### Screening crystals that contain indium for a chosen value of effective hole mass

We search 12 crystals that contain indium for an effective hole mass of 1.96 mₑ, within 0.02 mₑ, calculating one candidate at a time with LDA (VWN) in FLEUR. The crystal structures had been relaxed beforehand with a different method, PBEsol. We begin from the band gaps obtained in earlier calculations, shown for each candidate in the table that follows.

| candidate | band gap (eV) |
|---|---|
| Sc3InN4 (R-3m) | 0.6 |
| Y2ScInN4 (R3m) | 0.8 |
| Al2InP3 (P3m1) | 1.2 |
| YScInN3 (I4mm) | 0.5 |
| InTlTe5 (I-4) | 0.3 |
| YAl2InN4 (P3m1) | 1.4 |
| Sc2AlInN4 (R-3m) | 1.3 |
| In2AuCl3 (P-3m1) | 0.9 |
| GaInN2 (P3m1) | 0.4 |
| YInN2 (R-3m) | 1.7 |
| YGa2InO6 (P-3m1) | 1.9 |
| ScAl2InN4 (R3m) | 1.5 |

Within crystals that contain indium, those with a larger band gap have in earlier results mostly shown a larger effective hole mass, so the band gap serves as a guide when choosing among the candidates.

We start with In2AuCl3 and obtain an effective hole mass of 0.55 mₑ.

That is too low, so the next candidate should have a larger band gap: YGa2InO6, with 1.9 eV, which gives 1.95 mₑ.

This crystal satisfies the target of 1.96 mₑ, which ends the search.